## Search among crystals that contain indium for a specified Debye temperature

The aim is to identify which of 10 crystals that contain indium has a Debye temperature of 265 K, within 20 K. The Debye temperature is calculated for one candidate at a time with MACE-MPA-0 in MACE.

For each candidate, the volume per atom has been obtained in earlier calculations. These values are listed here.

<table>
<tr><th>candidate</th><th>volume per atom (Å³)</th></tr>
<tr><td>In3BiO6 (R3)</td><td>14.078</td></tr>
<tr><td>GaInAs2 (R3m)</td><td>26.828</td></tr>
<tr><td>InTe (Pnnm)</td><td>33.898</td></tr>
<tr><td>ScAl2InO6 (R32)</td><td>10.579</td></tr>
<tr><td>GaIn3S6 (R3)</td><td>21.646</td></tr>
<tr><td>La2ScInO6 (P4/mmm)</td><td>14.021</td></tr>
<tr><td>In2Ru (Fddd)</td><td>18.646</td></tr>
<tr><td>Al2GaInO6 (R3)</td><td>9.973</td></tr>
<tr><td>TaInO4 (P2/c)</td><td>12.538</td></tr>
<tr><td>Ga2In2Sb3As (Amm2)</td><td>31.384</td></tr>
</table>

In earlier results for crystals that contain indium, the volume per atom and the Debye temperature mostly move in opposite directions: a larger volume per atom goes with a lower Debye temperature. This trend is used in selecting the next candidate.

The search begins with TaInO4, giving 411 K. As the last result is too high, GaIn3S6, with a larger volume per atom (21.646 Å³), was calculated next and gave 257 K. The value falls within the tolerance, so the search was stopped at this crystal.